The task here is to find, among 17 films that contain tin, a crystal whose surface energy is 1.2 J/m² within 0.1 J/m². Each candidate is calculated in turn with PBE in Quantum ESPRESSO 7.5. The table below lists the mean nearest-neighbour distance of each candidate, as known from earlier calculations.

```
candidate          crystal structure    film  mean nearest-neighbour distance (Å)
K2SnTe3(001)                    Cmce   4.4 Å                                2.998
HfSnO4(100)                  P-42_1m   7.3 Å                                2.020
CuAgAu2Sn2(100)                 Immm   4.0 Å                                2.717
La2Au2SnAs(11-20)              P-6m2   9.4 Å                                2.825
InSn(110)                     P4/mmm   9.4 Å                                3.166
ZnSn2O5(001)                    Cmcm  15.6 Å                                2.017
SnPb2S3(110)                  I4/mmm   6.0 Å                                2.652
Ba2Sn(010)                      Pnma   5.7 Å                                3.421
Ni3Au2Sn2(001)                  C2/m  15.1 Å                                2.570
CaSnO3(001)                     Pnma  11.2 Å                                2.123
SnO2(001)                     rutile   6.5 Å                                2.004
SnP(100)                        I4mm   7.7 Å                                2.596
Cs2SnI6(111)                   Fm-3m   7.0 Å                                3.154
In2AuSn2(001)                   C2/m  19.1 Å                                2.977
LiSn(110)                       P2/m   5.4 Å                                2.905
Li2SnPb(110)                 Heusler   5.0 Å                                2.947
SnSiO4(100)                      I-4   5.3 Å                                1.710
```

The search is guided by a trend seen in earlier results for films that contain tin, namely that those with a larger mean nearest-neighbour distance mostly have a lower surface energy. We begin with In2AuSn2(001), whose surface energy comes out at 0.3 J/m². We are below the target, so a crystal with a smaller mean nearest-neighbour distance comes next. For HfSnO4(100), with 2.020 Å, the value is 1.2 J/m². Since the result falls within the tolerance, the search ends with this crystal.